Which of the crystals that contain nitrogen has the wanted maximum zone-centre phonon frequency without LO shift

Calculations with LDA in VASP 6.6.1 are used, one candidate at a time, to find which of 11 crystals that contain nitrogen reaches a maximum zone-centre phonon frequency without LO shift of 1689 cm⁻¹, allowing 10 cm⁻¹. Values of the mean nearest-neighbour distance from earlier calculations are available for all candidates and are shown below.

| candidate | mean nearest-neighbour distance (Å) |
|---|---|
| Cs2Zn3TeN2 (P6/mmm) | 2.399 |
| Al2AsN (P4/mmm) | 2.346 |
| HfTi2CN2 (P-3m1) | 2.149 |
| SrHfN2 (R-3m) | 2.315 |
| LiHgN (half-Heusler) | 2.326 |
| In2SbN (P-4m2) | 2.411 |
| Li3N (P6_3/mmc) | 2.007 |
| ScInN2 (C2/m) | 2.229 |
| NbN (I4_1md) | 2.195 |
| KAg2BN2 (I4/mmm) | 1.933 |
| ScAlN2 (P4/mmm) | 2.131 |

For crystals that contain nitrogen, earlier calculations indicate that where the mean nearest-neighbour distance is larger, the maximum zone-centre phonon frequency without LO shift is mostly lower. This trend steers the search.

1. The first candidate is NbN, with a calculated maximum zone-centre phonon frequency without LO shift of 596 cm⁻¹.
2. To bring the result up, a crystal with a smaller mean nearest-neighbour distance is needed, and KAg2BN2, with a mean nearest-neighbour distance of 1.933 Å, gives 1687 cm⁻¹.

This meets the target of 1689 cm⁻¹ within the tolerance, so this crystal is the match, after two runs.